**Control of transverse strain in LiZnN (half-Heusler) by strain along [111] under uniaxial stress**

Problem: determine the strain along [111] under uniaxial stress that gives LiZnN (half-Heusler) a transverse strain of -0.236 % ± 0.020 %. Method: SCAN, as run in VASP. For this question, the available settings are -1, -0.5, +0.5 and +1 % only.

We begin at -0.5 %, which yields 0.113 %. The value so far is too high. Since a crystal that is stretched in one direction usually shrinks across it, the next setting is +1 %, which gives -0.240 %.

This meets the target of -0.236 % within the tolerance. The search is complete. By interpolation between the runs, the exact target of -0.236 % would lie at about +0.983 %.